Goal: find the biaxial strain in the (001) plane at which the volume per atom of Nb4CN2 (I4/mmm) is 12.140 Å³, give or take 0.020 Å³. The calculations are done with PET-OMAD-S in UPET. The available settings are -1.5, -0.75, 0, +0.75 and +1.5 %, and no others can be run.

Starting at +0.75 %, we get 12.027 Å³. The value so far is too low. Since stretching a crystal usually gives it more volume, the next setting to try is +1.5 %, and it gives 12.149 Å³. The target of 12.140 Å³ is met within the tolerance, and the search ends here.